Search over pressure for a chosen density of NbBiO4 (I-4m2)

Goal: find the pressure that brings the density of NbBiO4 (I-4m2) to 6.493 g/cm³, give or take 0.040 g/cm³. Method: PBE, code: Quantum ESPRESSO. Only 0, 5, 10, 15 and 20 GPa are available as settings for a run.

At 0 GPa the result is 6.294 g/cm³. The value so far is too low. Since pressure raises the density, the next setting to try is 5 GPa, which gives 6.507 g/cm³.

This is close enough to the target of 6.493 g/cm³, and the search stops after two runs. The setting that would give exactly 6.493 g/cm³ lies, by interpolation, near 4.67 GPa.